One candidate at a time, LDA calculations in Elk 10.4.9 give the minimum direct gap of 12 crystals that contain phosphorus, with the aim of reaching 1.7 eV within 0.1 eV. The calculations start from structures that had been relaxed beforehand with r2SCAN. The mean atomic mass of each candidate is already known and is listed below.

| candidate | mean atomic mass (u) |
|---|---|
| Mg3P2 (P-3m1) | 27.0 |
| CsK2P (Heusler) | 60.5 |
| AlGa2As2P (P3m1) | 57.9 |
| BP (wurtzite) | 20.9 |
| Ga4SbP3 (P-43m) | 61.7 |
| AlInSbP (Pmm2) | 73.6 |
| Al2AsP (P-4m2) | 40.0 |
| B2PN (P3m1) | 16.7 |
| AlInAsP (Pmm2) | 61.9 |
| GaP (zinc blende) | 50.3 |
| Al3AsP2 (Imm2) | 36.3 |
| Ca3P2 (P-3m1) | 36.4 |

Since earlier results for crystals that contain phosphorus show that those with a higher mean atomic mass mostly have a smaller minimum direct gap, the mean atomic mass of each candidate offered a guide to where its minimum direct gap would lie. Starting with Al2AsP, the calculation gives 1.4 eV. The result is too low. Turning to a lower mean atomic mass, the next candidate is Al3AsP2 (36.3 u), which gives 1.5 eV. A straight line through the last two results puts the target at a mean atomic mass of about 28.9 u. Of the candidates left, Mg3P2 comes nearest (27.0 u), and it gives 1.7 eV. The search ends here, as this crystal is the one that was looked for.